Finding the share of La replaced by Sc that gives LaSiGe (I-4m2) a chosen mean nearest-neighbour distance

The question is which share of La replaced by Sc gives LaSiGe (I-4m2) a mean nearest-neighbour distance of 2.7291 Å, with a tolerance of 0.0070 Å. Runs with PBE in SIESTA settle it. The setting must come from the list 0, 25, 50, 75 and 100 %, as these are the only values at which a run is possible.

We begin at 100 % and obtain 2.5780 Å. With the first run at the outermost setting and its value too low, all remaining settings lie on a single side. The calculation therefore continues with 75 %, which yields 2.5822 Å. The last step goes the right way but not far enough, so we move on to 50 %. It gives 2.6422 Å. A straight line through the two latest runs meets the target near 14 %. The closest setting on offer is 25 %. It returns 2.6629 Å. The previous step moves toward the target but stops short of it. A run further on, at 0 %, returns 2.7243 Å. The value falls within the tolerance, which concludes the search.